**Matching a wanted density with one of the crystals that contain oxygen**

Which of 13 crystals that contain oxygen has a density of 6.70 g/cm³, within 0.20 g/cm³? We calculate the density for one candidate at a time, with PBE+U in SIESTA. For guidance we use the mean atomic mass, which is known for all candidates:

```
candidate,mean atomic mass (u)
TiO2 (P4_2/nmc),26.62
SrCaTi2O6 (Fm-3m),31.94
Na2Li2VInO6 (Cm),26.80
BiVO4 (I4_1/a),53.99
CuAg3O2 (R-3m),69.86
Sr2CuBrO2 (R-3m),58.45
ZrSiO4 (Cmmm),30.55
Sr3Ti2PbO9 (P4/mmm),47.32
Nb2O5 (C2/m),37.97
Li8SnO6 (R-3),18.01
ZrHf2TiO8 (I-4),52.01
Nb2Pb3O8 (C2),71.95
La2YCu3O6 (C2/m),54.45
```

We can use a trend from earlier results: in crystals that contain oxygen, a higher mean atomic mass usually comes with a higher density.

First comes Li8SnO6: 3.22 g/cm³. Since the value is too low, the next candidate has a higher mean atomic mass: Sr2CuBrO2 with 58.45 u, giving 4.28 g/cm³. Too low. We pick a crystal with a higher mean atomic mass, Nb2Pb3O8 (71.95 u), and get 7.05 g/cm³. A linear estimate from the last two results points to a mean atomic mass near 70.24 u. The closest remaining candidate is CuAg3O2, at 69.86 u, which gives 6.64 g/cm³. This crystal meets the target within the tolerance, and the search ends after four runs.